Looking for the pressure that gives CO2 (P6_222) the wanted minimum direct gap

Task: tune the pressure until CO2 (P6_222) has a minimum direct gap of 8.79 eV, within 0.01 eV. All runs are HSE06 in VASP. The crystal structures were relaxed beforehand with r2SCAN. The available settings are limited to 0, 3, 6, 9 and 12 GPa, and the answer must be sought among these.

At 0 GPa the first run comes out at 8.68 eV. Since the first run already used an extreme setting and its value was too low, the search can only move one way. 6 GPa is next and gives 8.79 eV. Close enough to 8.79 eV, so we're done.